For GaS (single layer), the minimum direct gap should reach 2.85 eV, within 0.01 eV. The strain along the line at right angles to a shortest lattice vector under uniaxial stress needed is found with PBE+SOC in GPAW. These calculations use structures previously relaxed with PBEsol. Calculations are available only at -1.5, -0.75, 0, +0.75 and +1.5 %.

The first run, at -1.5 %, gives 3.05 eV. At the first setting, which lies at one end of those available, the value is too high. It follows that the next candidate is 0 %. This run gives 2.92 eV. By a straight line through the last two points the target lies at about +0.81 %. The run at +0.75 %, nearest to it, gives 2.85 eV. That lies close enough to the target of 2.85 eV, and the search stops here.